For Zr4CN3 (Cmmm), the strain along [001] under uniaxial stress is sought at which its density comes to 7.170 g/cm³, within 0.007 g/cm³, by means of PET-OMAD-S calculations performed with UPET 0.3.1. Calculations are available only at -2, -1, 0, +1 and +2 %, so the answer can be given only in terms of these settings.

Starting at 0 %, the first run returns 7.234 g/cm³.

The value obtained so far is too high, and since stretching a crystal usually lowers its density, the next run was placed at +2 %, which gave 7.171 g/cm³. This falls within the tolerance around the target of 7.170 g/cm³, so the search closes after two runs.